The density of BN (P-6m2) and the strain along [1-100] under uniaxial stress needed to hit the target

To see where the density of BN (P-6m2) comes to 2.354 g/cm³ within 0.004 g/cm³, I varied the strain along [1-100] under uniaxial stress and calculated each case with r2SCAN+rVV10 in VASP. I can't choose the setting freely. The runs can be done at -4.5, -3, -1.5 and 0 % and at no other values.

My first run, at -3 %, gave 2.416 g/cm³.

The last result was too high, and since stretching a crystal usually lowers its density, 0 % was the sensible next setting. That run gave 2.357 g/cm³. This is close enough to 2.354 g/cm³, and the search ended with that run.